The question for Ge2Sn2SeS7 (P3m1) is at which pressure its mean nearest-neighbour distance reaches 2.5070 Å, within 0.0020 Å. We answer it with PBE+D3(BJ) calculations in VASP 6.6.1. The setup allows runs at 0, 2, 4 and 8 GPa only, and nothing in between.

A first run at 8 GPa yields 2.4763 Å. Our current value was too low. Physics helps here: pressure usually brings the atoms closer together. That fixes the side of the next setting, 4 GPa, and the run there gave 2.4950 Å. A linear estimate from the two most recent runs gives about 1.4 GPa. The nearest available setting is 2 GPa, which yields 2.5057 Å. This result is inside the tolerance, so the search is complete.